At which biaxial strain in the (100) plane does the volume per atom of MgZnSe2 (P-4m2) come to 26.263 Å³, within 0.020 Å³? I tried to answer this with PBE calculations in SIESTA 5.4.2. The settings available to me were limited to -0.5, 0, +0.5 and +1 %.

My first run, at 0 %, gives 25.907 Å³.

So far the value was too low. It is well established that stretching a crystal usually gives it more volume, so the next setting to try was +0.5 %, and it gave 26.068 Å³.

Fitting a straight line to the last two runs points to about +1.11 %. The nearest setting, +1 %, gives 26.250 Å³.

That is close enough to the target of 26.263 Å³, so the search ends after three runs.